Calculations with rev-vdW-DF2, carried out in CP2K, are used to find the biaxial strain in the (0001) plane that brings the effective hole mass of LuAlGa2S6 (R3) to 0.822 mₑ, within 0.020 mₑ. All structures were first relaxed with PBEsol. Of all possible settings, only 0, +1.5, +3 and +4.5 % are covered by calculations.

At 0 %, the starting point, the result is 0.896 mₑ.

Too high a value at the very first setting, which lies at one end of the range, leaves settings on one side only. Of these, +3 % is tried next and gives 0.670 mₑ.

The last two runs, joined by a straight line, point to roughly +1.0 %. +1.5 % is the closest setting available and yields 0.813 mₑ.

The search is complete after three runs, since the result lies within the tolerance.